## Screening crystals of space group I-4m2 for a target mean nearest-neighbour distance

We search 12 crystals of space group I-4m2 for a crystal with a mean nearest-neighbour distance of 2.51 Å, accepting deviations up to 0.03 Å. Each candidate is calculated separately with r2SCAN in the unnamed code.

The candidates are listed below together with their mean atomic mass, which is known beforehand.

```
candidate   mean atomic mass (u)
LaTaSiGeO8                    46
Al2In3P5                      55
SrVNiAs2                      69
ScGeSe2I                      80
TlAuTe2                      164
TiWO4                         49
Al2In3N5                      47
Al2In3As5                     77
Al3SbAs2                      59
NbAl2Ru                       62
RbCuAgBr4                     82
Al2In3Sb5                    101
```

Earlier results for crystals of space group I-4m2 show that those with a higher mean atomic mass mostly also have a larger mean nearest-neighbour distance, and this guides the choice of the next candidate.

The first candidate is Al2In3P5, for which the mean nearest-neighbour distance comes out as 2.47 Å.

The result is below the target, so we continue with Al3SbAs2, a candidate with a higher mean atomic mass (59 u), and obtain 2.51 Å.

That agrees with the target of 2.51 Å closely enough, so this is the crystal in question, and the search stops.